**Finding the share of S replaced by Te that gives HfS2 (CdI2 type) the wanted volume per atom**

Our question is this: which share of S replaced by Te brings the volume per atom of HfS2 (CdI2 type) to 30.736 Å³, to within 0.300 Å³? To find out, we run calculations with r2SCAN+D3(BJ) in the unnamed code. Only the settings 0, 25, 62.5, 87.5 and 100 % can be used for the runs, so we have to pick from this list.

We start at 62.5 % and get 28.188 Å³. That is too low, and one run alone does not tell us which way to go, so we make a second run at 87.5 %. It gives 30.054 Å³. With a straight line through the two latest results, we expect the target near 97 %. The nearest setting we have is 100 %, and there we get 30.807 Å³. This result is within the tolerance, and we are done after three runs.